Question: which of the 13 crystals of space group I-42d that contain sulfur has a lattice parameter a of 5.501 Å, within 0.020 Å? I calculate the lattice parameter a with PET-OMat-S+D3(BJ) in UPET 0.3.1, one candidate at a time.

The mean atomic mass of each candidate, known before the search:

\begin{tabular}{lr}
\hline
candidate & mean atomic mass (u) \\
\hline
CuInS2 & 61 \\
LiBS2 & 20 \\
InAgS2 & 72 \\
AgGaS2 & 60 \\
GaCuS2 & 49 \\
CuBS2 & 35 \\
AlAgS2 & 50 \\
SiS2 & 31 \\
LiInS2 & 46 \\
TiS2 & 37 \\
LiAlS2 & 25 \\
Cd2TeS & 96 \\
AlCuS2 & 39 \\
\hline
\end{tabular}

For crystals of space group I-42d that contain sulfur, earlier results suggest that the lattice parameter a is mostly larger where the mean atomic mass is higher. I pick candidates on that basis.

The first crystal I calculate is GaCuS2, with a lattice parameter a of 5.306 Å.

That is below the target. I move to a higher mean atomic mass and take CuInS2 (61 u), which gives 5.500 Å.

It matches 5.501 Å within the tolerance, so this is the crystal I wanted.